At what pressure does the change in volume per atom of Ti2ZnSn (Pmmm) reach -1.32 %, within 0.20 %? This is determined by calculations with PET-OMat-S in UPET. Runs can be carried out at the following settings only: 1.5, 3, 4.5 and 6 GPa.

Starting at 6 GPa, the result is -5.08 %. Since the first run was made at an extreme setting and returned a value that was too low, the search can continue in one direction only. The next run used 4.5 GPa and gave -3.92 %. The last two runs, joined by a straight line, point to about 1.1 GPa. At 1.5 GPa, the nearest setting available, the result is -1.38 %. This meets the target: at 1.5 GPa, the value is -1.38 %. In all, three runs were made.